**Identifying a crystal with a target elastic constant C44 among crystals of space group P-3m1 that contain tin**

We sought, among 13 crystals of space group P-3m1 that contain tin, a crystal with an elastic constant C44 of 27 GPa to within 2 GPa. Candidates were calculated one after another with PET-OMat-S using UPET.

As a starting point, the table below lists the mean nearest-neighbour distance of each candidate as obtained in earlier calculations.

```
candidate   mean nearest-neighbour distance (Å)
CdAuSn2                                  2.8715
Ni3Au5Sn8                                2.6714
Ti3Fe6Sn2C                               2.3031
In2CuAuSn4                               2.8261
AgAuSn2                                  2.8340
MnCo2RuSn2                               2.6173
Mn4Sn2CN                                 2.1982
AgPtSn2                                  2.7767
AuSn2Sb                                  2.9830
In2Cu9Sn                                 2.7207
CoCu5Sn6                                 2.6161
CoPdSn2                                  2.6365
BaSnP2O8                                 1.7015
```

Earlier results establish a tendency within crystals of space group P-3m1 that contain tin: those with a larger mean nearest-neighbour distance mostly have a lower elastic constant C44. The candidates were chosen with this in mind.

The calculation for Ni3Au5Sn8, taken first, gives 35 GPa.

The value lies above the target. The next candidate, In2CuAuSn4, has a larger mean nearest-neighbour distance of 2.8261 Å and gives 12 GPa.

Fitting a straight line to the last two points, the target corresponds to a mean nearest-neighbour distance near 2.7252 Å. In2Cu9Sn, at 2.7207 Å, is the nearest candidate left and yields 27 GPa.

With the tolerance met, this crystal is identified as the one sought.